Screening crystals of space group P-3m1 for a target Young's modulus

Out of 12 crystals of space group P-3m1, one is sought whose Young's modulus equals 298.57 GPa within 10.00 GPa. The Young's modulus is computed candidate by candidate with PET-OMat-S in UPET.

For each candidate, earlier calculations provide the formation energy. They are summarised below.

| candidate | formation energy (eV/atom) |
|---|---|
| NiAuSb2 | -0.18 |
| MnFeSe2 | -0.24 |
| TiNb2CN2 | -1.08 |
| Ta2WC3 | -0.33 |
| Nb2SiN3 | -0.68 |
| MnCo2RuPb2 | 0.38 |
| ZrTaC2 | -0.79 |
| VWN2 | -0.71 |
| SrTi2Si2 | -0.20 |
| Ti2NbVCr2N6 | -1.06 |
| Al2PdSi2 | -0.07 |
| Ta2NbCo9 | -0.21 |

Among crystals of space group P-3m1, a higher formation energy mostly goes with a smaller value of the Young's modulus, according to earlier results. The search uses this relation.

1. The calculation begins with SrTi2Si2 and yields 44.93 GPa.
2. Too low a value calls for a lower formation energy. The candidate ZrTaC2, with -0.79 eV/atom, is calculated next and gives 437.70 GPa.
3. The last two results define a straight line that meets the target at a formation energy near -0.58 eV/atom. The candidate Nb2SiN3, with -0.68 eV/atom, comes closest. The calculation gives 384.50 GPa.
4. Drawing a straight line through the two latest results gives a formation energy of roughly -0.50 eV/atom. Among those left, Ta2WC3 lies nearest, at -0.33 eV/atom. It yields 435.10 GPa.
5. With Ta2WC3, the value moved away from the target instead of toward it. The formation energy does not account for everything. The search is continued. Since the result is too high, a candidate with a higher formation energy is chosen. Ta2NbCo9 has a formation energy of -0.21 eV/atom and gives 296.93 GPa.

This crystal meets the target of 298.57 GPa within the tolerance. Five runs were needed in total.